Target mean nearest-neighbour distance: a search over crystals that contain lithium

We search 13 crystals that contain lithium for a mean nearest-neighbour distance of 2.630 Å, within 0.070 Å. Each candidate is calculated in turn with PBE+D3 in SIESTA 5.4.2.

For each candidate, the mean atomic mass is known in advance. The values are:

| candidate | structure | mean atomic mass (u) |
|---|---|---|
| LiF | rock salt | 13 |
| Na3LiI4 | Pm-3m | 73 |
| NaLiICl | R3m | 48 |
| LiH2N | P-42_1m | 6 |
| LiBC | P6_3/mmc | 10 |
| Li2CdGeO4 | C222_1 | 33 |
| LiH2N | Fddd | 6 |
| Li3AlGa2O6 | C2/m | 24 |
| K3LiBr4 | Pm-3m | 55 |
| LiCdP | half-Heusler | 50 |
| LiAgCl2 | R-3m | 46 |
| LiGaO2 | P4/mmm | 27 |
| LiAlO2 | R-3m | 16 |

Among crystals that contain lithium, earlier results link a higher mean atomic mass to a larger mean nearest-neighbour distance in most cases. We use this to choose. We start with Li2CdGeO4, which gives 1.892 Å. To bring the value up, a crystal with a higher mean atomic mass is chosen. This is K3LiBr4 (55 u), which gives 3.217 Å. From a straight line through the last two points, the target lies near a mean atomic mass of 45 u. We take LiAgCl2, at 46 u, and get 2.631 Å. This crystal matches the target. No further candidates are needed.